**Target volume per atom for NiPdPt2Si4 (Pm): scan of pressure**

Sought: the pressure at which NiPdPt2Si4 (Pm) has a volume per atom of 13.638 Å³, within 0.050 Å³. Calculations with PBEsol in VASP. Calculations can be run at 0, 2, 4 and 8 GPa and at no other settings.

At 4 GPa: 13.782 Å³.

It is known that pressure lowers the volume per atom. With the value too high, this favours 8 GPa, which gives 13.529 Å³.

The target 13.638 Å³ lies between the results for 4 GPa and 8 GPa, yet both miss the tolerance. The nearest is 8 GPa, at 13.529 Å³. Interpolating linearly gives roughly 6.3 GPa.